Of 13 crystals that contain indium, one is sought whose maximum zone-centre phonon frequency without LO shift comes to 115.4 cm⁻¹, within 20.0 cm⁻¹. Each candidate is calculated in turn with PET-OMat-S in UPET 0.3.1.

For each candidate, the mean atomic mass is already available:

| candidate | mean atomic mass (u) |
|---|---|
| ScInS2 (P6_3/mmc) | 55.97 |
| InSbAsP (Pmm2) | 85.62 |
| In4CuAu (I422) | 119.97 |
| GdInPb (P6_3/mmc) | 159.76 |
| In5Sb3N2 (R3m) | 96.74 |
| YSc3In4N8 (P3m1) | 49.69 |
| Cr4GaInC2 (P-6m2) | 52.07 |
| Ga3In2BSb6 (Pmm2) | 98.35 |
| InBP2 (P-4m2) | 46.89 |
| InAu2As2P (P3m1) | 114.93 |
| InCoNi (P3m1) | 77.48 |
| InCo3O6 (R3) | 38.76 |
| InCu (CsCl type) | 89.18 |

For crystals that contain indium, earlier results link a higher mean atomic mass to a lower maximum zone-centre phonon frequency without LO shift in most cases. The choice of the next candidate follows this trend.

Starting with InCoNi, the result is 235.6 cm⁻¹.

To lower the result, a crystal with a higher mean atomic mass is taken: Ga3In2BSb6 (98.35 u). Its result is 506.2 cm⁻¹.

The rule of thumb fails for Ga3In2BSb6, whose result moved away from the target. The mean atomic mass does not settle the matter alone. To lower the result, a crystal with a higher mean atomic mass is taken: GdInPb (159.76 u). Its result is 118.8 cm⁻¹.

Its result meets the target of 115.4 cm⁻¹ within the tolerance, and the search among the crystals ends.